Which of 15 crystals of space group Pmm2 has an effective hole mass of 1.374 mₑ, within 0.050 mₑ? The effective hole mass is calculated with r2SCAN in the unnamed code, one candidate at a time.

Values of band gap for all candidates are available from previous calculations:

| candidate | band gap (eV) |
|---|---|
| Ga6Sb5P | 0.298 |
| Al5InAs6 | 1.606 |
| Si7Ge | 0.715 |
| Si3SnO8 | 4.341 |
| Al2In4AsP5 | 1.560 |
| Al3In3Sb5As | 0.784 |
| Al6Sb5P | 0.986 |
| MnCd3Te4 | 1.459 |
| MgZn5Se6 | 2.036 |
| Zr2ZnPbS6 | 1.767 |
| Cs2Pb2Br3Cl3 | 2.228 |
| Cs2Sn2Br3Cl3 | 1.137 |
| Ta2NbPO10 | 0.806 |
| TaAlPb2O6 | 2.061 |
| AlTlAsP | 0.470 |

Earlier results for crystals of space group Pmm2 show that a larger band gap mostly comes with a larger effective hole mass. This trend guides the choice of candidates.

Candidate 1 is Al5InAs6, and the result is 0.392 mₑ. Too low. Moving to a larger band gap, the next candidate is Cs2Pb2Br3Cl3 (2.228 eV), with a result of 0.196 mₑ. Against the rule of thumb, Cs2Pb2Br3Cl3 moved the result away from the target. The band gap is therefore not the only factor, and the search goes on. With the result too low, the search turns to a larger band gap. Si3SnO8, with 4.341 eV, gives 1.380 mₑ. This crystal therefore meets the criterion, and the search stops after three runs.